The strain along [0001] under uniaxial stress at which the band gap of MgHgO2 (R-3m) equals 1.61 eV, to within 0.02 eV, is found by calculations in VASP 6.6.1 with rev-vdW-DF2. The set of settings for which results can be obtained is limited to -1.2, 0, +1.2 and +2.4 %.

First run: +2.4 %, result 1.45 eV.

The first run lies at a limit of the range, and its result is too low. Only one direction is left. The run at 0 % gives 1.77 eV.

Fitting a straight line to the last two runs gives roughly +1.2 %. The closest setting is +1.2 %, where the value is 1.61 eV.

The result lies within the tolerance, and the search stops here, after three runs.

All runs are summarised below, in the order of execution.

```
strain (%)  band gap (eV)
2.4                  1.45
0                    1.77
1.2                  1.61
```